## Searching among crystals that contain molybdenum for a wanted Debye temperature

My aim was to find a crystal among 14 crystals that contain molybdenum with a Debye temperature of 283.90 K, allowing a deviation of 6.00 K. Each candidate was calculated separately with EAM in LAMMPS. For each candidate, the mean nearest-neighbour distance is known from earlier calculations, as shown in the following table.

```
candidate,mean nearest-neighbour distance (Å)
Fe2Ni2Mo (C2/m),2.50
TaWMo4 (Cmme),2.74
ZrTaMo (Cmmm),2.82
Ag4Mo (I4/m),2.88
TaW6Mo (P2/m),2.73
AgPtMo6 (Pm-3),2.60
Ta4WMo5 (P4/mmm),2.77
WMo6 (Fmmm),2.73
TiTaAlMo (F-43m),2.83
Ta2W2Mo (Cm),2.76
TiMo7 (Cmmm),2.72
Ta5Mo3 (P4/mmm),2.79
Ta3Mo (P4/mmm),2.82
TaPtMo2 (P4_2/mmc),2.62
```

I chose the next candidate based on earlier results for crystals that contain molybdenum, where a larger mean nearest-neighbour distance usually comes with a lower Debye temperature.

My first calculation was for ZrTaMo, with a result of 308.17 K. This was too high, so I chose a crystal with a larger mean nearest-neighbour distance next: Ag4Mo, whose mean nearest-neighbour distance is 2.88 Å. It gave 233.00 K. From a linear estimate based on the last two results, the target should lie near a mean nearest-neighbour distance of 2.84 Å. The closest remaining candidate was TiTaAlMo, at 2.83 Å, which gave 287.47 K. That meets the target of 283.90 K within the tolerance, so this is the crystal I wanted, found after three runs.